Target: an in-plane stress of 2.0 GPa, within 0.2 GPa, for ScMn5Sn2C2 (I4/mmm). Setting varied: biaxial strain in the (110) plane. Method: PBE in Quantum ESPRESSO 7.5. No setting other than -1.5, -0.75, +0.75 and +1.5 % can be run.

The search starts at -1.5 %, which gives -2.3 GPa. The value so far is too low. Since more stretching needs more tensile stress, the next run uses +0.75 %, which gives 1.0 GPa. A straight line through the two latest results meets the target near +1.43 %, so the next run uses +1.5 % and gives 2.0 GPa. That result meets the target of 2.0 GPa within the tolerance. The search stops after three runs.